This search concerned the biaxial strain in the (001) plane needed for BeSe (zinc blende) to reach a band gap of 2.455 eV, within 0.010 eV. The band gap was calculated with PBE, using Elk. The structures used here had previously been relaxed with PBEsol. The calculations were restricted to the settings -2.25, -1.5, -0.75 and 0 %, and no other values were accessible.

The first run, at 0 %, gave 2.607 eV. Since the first run was at the limit of the range and gave too high a value, every remaining candidate lay on one side of it. The following run used −1.5 % and returned 2.450 eV. The search was therefore finished, having reached 2.455 eV within the tolerance. Interpolation between the runs put the setting for exactly 2.455 eV at about −1.452 %.